The task is to find, among 16 crystals that contain praseodymium, a crystal with a formation energy of -2.166 eV/atom, within 0.100 eV/atom. Each candidate is calculated in turn with PBE+U in VASP. Earlier calculations give the volume per atom of each candidate, listed below.

| candidate | volume per atom (Å³) |
|---|---|
| CaPrMn4O7 (C2) | 14.52 |
| Li2Pr2Cr3O10 (C2/m) | 11.13 |
| Pr2NiPtO6 (P2_1/c) | 12.61 |
| SrPrCo3O7 (P2_1) | 14.42 |
| PrMnGeO5 (P-1) | 12.95 |
| Sr2PrMn3O9 (C2/c) | 11.78 |
| PrEuCuS3 (Pnma) | 22.03 |
| LaPrCr2O6 (Pmc2_1) | 12.20 |
| Pr3Mn2Sb3O14 (R-3m) | 13.56 |
| BaPr2Mn2O7 (Cmcm) | 13.67 |
| SrPr2CoO5 (I4/mcm) | 14.80 |
| Pr2EuSe4 (I-42d) | 26.72 |
| Sr3PrMn4O12 (Amm2) | 11.74 |
| CsPrV2O7 (Pmc2_1) | 14.39 |
| PrEu2Al7Ga4 (Immm) | 20.67 |
| Pr2GdZn9Ni6 (P6/mmm) | 16.17 |

Among crystals that contain praseodymium, a larger volume per atom has mostly gone with a higher formation energy in earlier results, which helps us decide what to try.

1. We start with LaPrCr2O6, whose formation energy comes out as -3.164 eV/atom.
2. Since the result is below the target, we pick a crystal with a larger volume per atom, namely Pr2GdZn9Ni6 (16.17 Å³). It gives -0.371 eV/atom.
3. A linear estimate from the last two results points to a volume per atom near 13.62 Å³. Among those left, BaPr2Mn2O7 is closest with 13.67 Å³, and its result is -2.973 eV/atom.
4. Drawing a straight line through the two latest results suggests a volume per atom of about 14.45 Å³. The closest remaining candidate is SrPrCo3O7 (14.42 Å³), which gives -2.149 eV/atom.

That matches the target of -2.166 eV/atom, so this is the crystal we were looking for, found after four runs.